The task is to find the strain along [001] under uniaxial stress at which AlGaInSb3 (Imm2) has a uniaxial stress of 0.264 GPa, to within 0.050 GPa. Each run uses PBE+D3 in CP2K. Runs can only be done at -1, -0.5, +0.5 and +1 %. Nothing in between is available.

We start at −1 % and obtain −0.464 GPa. The value so far is too low. Since more stretching needs more tensile stress, the next run moves to +0.5 %, which gives 0.232 GPa. This meets the tolerance, which ends the search after two runs.